Here we search 8 crystals that contain indium for a formation energy of -2.656 eV/atom. The tolerance is 0.050 eV/atom. We calculate one candidate after the other with PBEsol in SIESTA 5.4.2.

The table below lists the volume per atom for every candidate, taken from earlier calculations.

```
candidate    structure  volume per atom (Å³)
InAgAuSn          P3m1                 22.42
In6O              R-3m                 30.82
AlIn2Sb3            Pm                 33.13
InHgSnO4        Pmc2_1                 13.85
In2CuAgSe4        Aem2                 26.43
InNi2SbO6           R3                 11.04
Zn2Ga3InTe8         C2                 31.08
ScInO3             R3m                 12.88
```

We can lean on earlier results for crystals that contain indium. In those, crystals with a larger volume per atom mostly had a higher formation energy. The choice follows this trend.

First up is AlIn2Sb3, with a formation energy of -0.080 eV/atom. Too high. The next candidate should have a smaller volume per atom. We choose ScInO3, whose volume per atom is 12.88 Å³, and get -2.638 eV/atom. This is the crystal we were looking for.